**Looking through crystals that contain mercury for a given Young's modulus**

We're looking among 14 crystals that contain mercury for one with a Young's modulus of 61.3 GPa, give or take 1.0 GPa. Each candidate is calculated with Stillinger-Weber in LAMMPS, one after the other. Earlier calculations give us the volume per atom for each candidate. They are collected here:

```
candidate          volume per atom (Å³)
Zn2HgTe3 (I-4m2)                  30.06
Hg4TeS3 (I-42m)                   27.04
ZnCd4Hg3Te8 (C2)                  33.13
Hg6Te3SeS2 (Cm)                   29.64
Hg7Te5SeS (Cm)                    31.48
HgCdSe2 (R3m)                     27.91
ZnHgSe2 (Pna2_1)                  25.33
ZnCdHgTe3 (Imm2)                  31.90
ZnHg2SeS2 (Imm2)                  24.34
Hg4Te2SeS (P-42m)                 29.97
Zn5HgTe6 (P3m1)                   29.21
Hg5SeS4 (Imm2)                    25.68
ZnCd3HgS5 (Cm)                    23.81
CdHgSeS (Ima2)                    26.41
```

We can lean on what is known for crystals that contain mercury. There, those with a larger volume per atom have mostly shown a lower Young's modulus, and this guides the choice.

Let's begin with Hg4Te2SeS. Its Young's modulus is 44.6 GPa.

Since that's too low, we look for a smaller volume per atom. For Hg5SeS4 the volume per atom is 25.68 Å³, and the result is 61.7 GPa.

That is within the tolerance, so this crystal is the one we were looking for, found after two runs.